Question: at what strain along [100] under uniaxial stress does the transverse strain of Mg2Zn2Si4P3N5 (P1) reach -0.22 %, within 0.06 %? I answered this with PBE calculations in the unnamed code. There are no runs outside -2, -1, +1 and +2 %, so intermediate settings cannot be checked.

I began at -1 % and got 0.28 %. The last value is too high, and a crystal that is stretched in one direction usually shrinks across it. The next setting is therefore +2 %, with a result of -0.51 %.

A straight-line estimate through the last two runs gives about +0.9 %. Running the nearest setting, +1 %, yields -0.26 %. This meets the target within the tolerance. Total: three runs.

The full list of runs, in order of execution:

```
strain (%)	transverse strain (%)
-1	0.28
2	-0.51
1	-0.26
```